# Solving for the strain along [001] under uniaxial stress at which NbMnC (Pnc2) reaches a target maximum atomic spin moment

We seek the strain along [001] under uniaxial stress at which NbMnC (Pnc2) has a maximum atomic spin moment of 1.81 μB, within 0.01 μB. The calculations use PBEsol in SIESTA 5.4.2. We can run the calculation at 0, +1.2, +2.4 and +3.6 %, and at no other setting.

The first run is at 0 %. It gives 1.67 μB. An extreme setting was tried first. The value there is too low. Only one direction is left open. Setting +2.4 % is run next. It yields 1.81 μB. This is close enough. The search is complete after two runs.